**Search for the biaxial strain in the (010) plane at which AlGa2In2P5 (Cm) reaches a set density**

At which biaxial strain in the (010) plane does the density of AlGa2In2P5 (Cm) come to 4.05 g/cm³, within 0.01 g/cm³? I settle this with PET-OMat-S calculations in UPET 0.3.1. My calculations are restricted to the settings -2, -1, 0, +1 and +2 %, so I cannot evaluate any value in between.

I begin with a run at 0 % and obtain 3.99 g/cm³. The last run left the value too low. Given that stretching a crystal usually lowers its density, the next setting should be -2 %. With it I get 4.10 g/cm³.

The linear estimate from the last two runs is about -1.1 %. The closest setting is -1 %. It gives 4.05 g/cm³. This meets the target of 4.05 g/cm³: at -1 %, the value is 4.05 g/cm³. The search took three runs.